I wanted to find out which of 11 crystals that contain tellurium had a quasiparticle mass enhancement of 1.210, within 0.006. The candidates were calculated one at a time with PBEsol+DMFT in w2dynamics. The atomic positions and cell shapes came from an earlier relaxation with r2SCAN+D3(BJ). DMFT describes the paramagnet at 600 K.

Before the search, the maximum lasting d-shell moment of each candidate was collected from earlier calculations:

| candidate | structure | max. lasting moment of a d shell (μB) |
|---|---|---|
| TiTe3 | P2_1/m | 0.04 |
| NbPt2Te3Se3 | P3m1 | 0.37 |
| MoTe2 | P2_1/m | 0.09 |
| PdTe2 | CdI2 type | 0.03 |
| TiTe2 | CdI2 type | 0.13 |
| TiTeSe | P2_1/m | 0.09 |
| ZrTiTe4 | P2/m | 0.13 |
| VTe2 | P6_3/mmc | 0.80 |
| NbTe2 | R3m | 0.30 |
| Ti4Te5S3 | Cm | 0.12 |
| TiTe2 | P6_3/mmc | 0.11 |

Among crystals that contain tellurium, a larger maximum lasting d-shell moment had mostly come with a larger quasiparticle mass enhancement in earlier results, so this trend was followed when picking candidates.

For the first candidate, TiTe3, the quasiparticle mass enhancement was 1.069. This was too low, so a crystal with a larger maximum lasting d-shell moment was chosen next: TiTe2 (CdI2 type), whose maximum lasting d-shell moment was 0.13 μB. It gave 1.148. Because the result was too low, the search turned to a larger maximum lasting d-shell moment. NbPt2Te3Se3, with a maximum lasting d-shell moment of 0.37 μB, gave 1.193. Since the result was below the target, I moved to a larger maximum lasting d-shell moment and took VTe2 (0.80 μB). This gave 1.818. In total, four runs were made. Judging from the results and the rule used for the search, the maximum lasting d-shell moment of the wanted crystal was expected to lie between 0.37 μB and 0.80 μB. None of the remaining candidates had a maximum lasting d-shell moment in this range, so the search ended there. The closest value had been 1.193, obtained for NbPt2Te3Se3.